## The volume per atom of CaMg2Sb2 (P-3m1) as a function of biaxial strain in the (0001) plane

At which biaxial strain in the (0001) plane does the volume per atom of CaMg2Sb2 (P-3m1) come to 27.556 Å³, within 0.060 Å³? We answer this with PBEsol calculations in VASP. Calculations are available only at -1.5, -0.75, 0, +0.75 and +1.5 %.

The first run, at 0 %, gives 27.859 Å³. It is known that stretching a crystal usually gives it more volume. As the result was too high, the search moved to -0.75 % and obtained 27.581 Å³. This result lies within the tolerance, which ends the search after two runs.